# Target band gap of SiGe2SnO8 (Imm2): determination of the required share of Ge replaced by Hf

For SiGe2SnO8 (Imm2), the share of Ge replaced by Hf giving a band gap of 1.756 eV within 0.010 eV is located with PBEsol calculations in VASP. Calculations can be carried out only at 0, 25, 50, 75 and 100 %.

A first run is made at 75 %, giving 2.182 eV.

This is too high, and the direction is not yet known, so a second run is made at 100 %. It gives 2.493 eV.

A linear estimate from the last two runs puts the target near 41 %. At 50 %, the closest setting available, 1.959 eV is obtained.

Linear estimation from the last two runs gives about 31 %. The run is made at 25 %, the closest available, with the result 1.781 eV.

Not far enough yet. The next run is made further on, at 0 %, and gives 1.749 eV.

This result lies within the tolerance of the target value, so no further runs were made.

Interpolation between the runs places exactly 1.756 eV at about 5.5 %.